We look for the pressure that brings the lattice parameter b of SiH9C3Cl (P2_1/m) to 7.4264 Å, allowing a deviation of 0.0200 Å. The runs are r2SCAN+D3(BJ) calculations carried out in the unnamed code. Here the available settings are 0, 0.5, 1 and 1.5 GPa, and results exist for no others.

The first run, at 0 GPa, gives 7.5767 Å.

The result up to now is too high. It is known that pressure usually shortens the lattice parameters, so the setting should be changed in that sense, and we therefore try 0.5 GPa, obtaining 7.4271 Å.

This is within the tolerance, so the search ends here after two runs.